**Matching a volume per atom specification within crystals that contain arsenic**

To find which of 15 crystals that contain arsenic reaches a volume per atom of 26.5 Å³ (within 0.7 Å³), candidates were run one by one with PET-OMat-S in UPET. Each candidate's mean atomic mass is available beforehand, as listed here.

| candidate | mean atomic mass (u) |
|---|---|
| In4BiAsP2 (P1) | 100.6 |
| GaTlAsP (P3m1) | 95.0 |
| Cu4As2S (P4/mmm) | 62.3 |
| Al3Ga2Sb2As3 (R3m) | 68.9 |
| SrFeReAsO6 (R3) | 50.1 |
| AlGa3As2P2 (P3m1) | 56.0 |
| NbVAsP (Imm2) | 62.4 |
| Al2InAs2N (I-4m2) | 55.4 |
| AlGaAsP (Cm) | 50.7 |
| Al5InAs5P (Cm) | 54.6 |
| KHfAsCl2 (P-6m2) | 72.7 |
| Al4AsN3 (Amm2) | 28.1 |
| AlIn3Sb3As (Pm) | 101.5 |
| Al2In2SbAs3 (Pm) | 78.8 |
| CaZrSi2As2 (Imm2) | 56.2 |

As earlier results for crystals that contain arsenic show, a higher mean atomic mass usually means a larger volume per atom. Candidates are chosen with this in mind.

A first calculation for In4BiAsP2 returns 30.4 Å³. Next, GaTlAsP, picked for its lower mean atomic mass of 95.0 u because the last value was too high. It returns 26.1 Å³. Target of 26.5 Å³ met. This crystal is the one the search was after.